This study identifies, by calculation, the biaxial strain in the (0001) plane required for the band gap of CdTe (wurtzite) to equal 0.493 eV within 0.008 eV. All runs use revPBE as implemented in GPAW. Runs are available exclusively at 0, +1, +2 and +3 %, and no intermediate settings were examined.

At 0 %, the first run returns 0.654 eV. The starting setting lay at the end of the available range and produced a value that was too high. Only settings on one side are thus admissible, and +1 %, tested next, gives 0.626 eV. The direction of the last step was correct but its size too small. Continuing to +3 % gives 0.493 eV. This value meets the target within the tolerance, and no further calculations are required.